I searched 10 crystals of 5 elements for a formation energy of -2.568 eV/atom, allowing 0.100 eV/atom either way, calculating one candidate at a time with r2SCAN in the unnamed plane-wave code. Each candidate's volume per atom is known from earlier calculations and is given in the following table.

```json
[
  {"candidate": "Al2GaTlBAs5", "structure": "R3m", "volume per atom (Å³)": 22.43},
  {"candidate": "ZrHfSiGeO8", "structure": "I-4", "volume per atom (Å³)": 10.10},
  {"candidate": "HfSiGe4Sn2O16", "structure": "P1", "volume per atom (Å³)": 16.24},
  {"candidate": "Ba3Sr3GaBiO2", "structure": "P-4m2", "volume per atom (Å³)": 29.55},
  {"candidate": "BaCaWPbO6", "structure": "I-4", "volume per atom (Å³)": 14.46},
  {"candidate": "RbSrCO3F", "structure": "P-6m2", "volume per atom (Å³)": 16.60},
  {"candidate": "Zn3Cd8HgSe10S2", "structure": "P1", "volume per atom (Å³)": 26.70},
  {"candidate": "Ge2SnPbAs2P2", "structure": "Cm", "volume per atom (Å³)": 21.99},
  {"candidate": "Al3Ga2InAsP5", "structure": "Cm", "volume per atom (Å³)": 21.66},
  {"candidate": "Si4Ge3Sn3PbC5", "structure": "Pm", "volume per atom (Å³)": 17.34}
]
```

Earlier results show that, among crystals of 5 elements, a larger volume per atom mostly goes with a higher formation energy. This guided which candidate I tried next.

I calculated Ge2SnPbAs2P2 first. The result was 0.078 eV/atom.

Too high. I picked ZrHfSiGeO8 next, with a smaller volume per atom of 10.10 Å³, and obtained -3.087 eV/atom.

Too low. I picked BaCaWPbO6 next, with a larger volume per atom of 14.46 Å³, and obtained -2.612 eV/atom.

This crystal is the one I was looking for, so the search ends here.